### Searching crystals that contain tin for a target shear modulus

The task is to find, among 11 crystals that contain tin, a crystal whose shear modulus is 29 GPa within 1 GPa. Calculations with SevenNet-l3i5 in SevenNet 0.13.0 treat one candidate after another.

Previous calculations supply the following values of mean nearest-neighbour distance:

| candidate | structure | mean nearest-neighbour distance (Å) |
|---|---|---|
| Si6SnC | P-42m | 2.14 |
| Si5Ge6Sn | P3m1 | 2.45 |
| MgAg2SnS4 | Ama2 | 2.47 |
| NiPdSn8 | C222 | 2.75 |
| ZnSnAs2 | R3m | 2.54 |
| Ca9GeSn2O3 | P-3m1 | 2.60 |
| ZnCdSnO4 | Imma | 2.06 |
| AgAuSn2 | P3m1 | 2.86 |
| AlCu6Sn | Pmm2 | 2.60 |
| HfSiSn2O8 | Immm | 1.93 |
| Ru4GeSn3 | R3 | 2.56 |

Within crystals that contain tin, earlier results link a larger mean nearest-neighbour distance to a lower shear modulus in most cases. This points the search to the next candidate.

For NiPdSn8, calculated first, the result is 9 GPa.

Since the value falls short of the target, MgAg2SnS4 follows, with a smaller mean nearest-neighbour distance of 2.47 Å. It yields 14 GPa.

Too low. The next candidate should have a smaller mean nearest-neighbour distance, so we take Si6SnC (2.14 Å). Its result is 36 GPa.

The last value is too high. A larger mean nearest-neighbour distance points to Si5Ge6Sn, at 2.45 Å, which gives 30 GPa.

This crystal is therefore the one sought, and the search ends after four runs.